At what pressure does the Fermi velocity of Al2Co (P-3m1) come to 4.74 ×10⁵ m/s, within 0.01 ×10⁵ m/s? This is settled by calculations with SIESTA using PBE. All crystals were first relaxed at the PBEsol level, and these structures were then used throughout. Because runs can be performed only at 0, 2, 4 and 8 GPa, the discussion that follows is confined to these settings.

The search begins at 0 GPa, where the result is 4.78 ×10⁵ m/s. A value that is too high at the very end of the range leaves only the settings on one side to be tried, and the search accordingly moved to 4 GPa, where the result was 4.74 ×10⁵ m/s. The result is therefore close enough to the target, and the search concluded after two runs.